At which biaxial strain in the (0001) plane does the minimum direct gap of CaSnBi2O6 (R-3) reach 4.069 eV, to within 0.020 eV? Calculations with HSE06 in VASP are used to find out. The crystal structures had been relaxed beforehand with another method, PBE. Only the settings -1.5, -0.75, 0, +0.75 and +1.5 % are available for calculation.

Starting at 0 %, we obtain 3.982 eV.

The value is too low. A single run cannot tell us in which direction to move, so we try −1.5 % next, which gives 3.821 eV.

Drawing a straight line through the last two results, we expect the target at about +0.81 %. The nearest setting we can use is +0.75 %. It gives 4.064 eV.

This is within the tolerance of the target, and the search is complete.